Target: a transverse strain of -0.23 % for Sc2AlIn3N6 (Pm), with a tolerance of 0.05 %. We vary the strain along [100] under uniaxial stress and calculate each case with PBEsol in VASP 6.6.1. The settings we can actually compute are -2, -1, +1 and +2 %, and no others.

The first calculation is at -2 %, and it gives 0.52 %. The value so far is too high. Since a crystal that is stretched in one direction usually shrinks across it, the next setting to try is -1 %, and it gives 0.25 %.

A linear estimate through the last two runs points to about +0.8 %. We run the nearest setting, +1 %, and obtain -0.24 %. That lands within the tolerance around the target -0.23 %, and we stop.